### Finding the biaxial strain in the (0001) plane that gives Al2S3 (R-3c) a chosen density

Using PBE in VASP 6.6.1, we look for the biaxial strain in the (0001) plane that brings the density of Al2S3 (R-3c) to 2.727 g/cm³, within 0.010 g/cm³. Calculations are available at -3, -1.5, 0, +1.5 and +3 % and at no other settings.

As a starting point, we take 0 %. The result is 2.846 g/cm³.

At this point the value is too high. It is known that stretching a crystal usually lowers its density, so the search moves to +1.5 %. The result there is 2.786 g/cm³.

Following a straight line through the last two points, the target should lie near +3.0 %. So the next run is at +3 %, the closest setting, and gives 2.728 g/cm³.

This meets the tolerance, and the search finishes.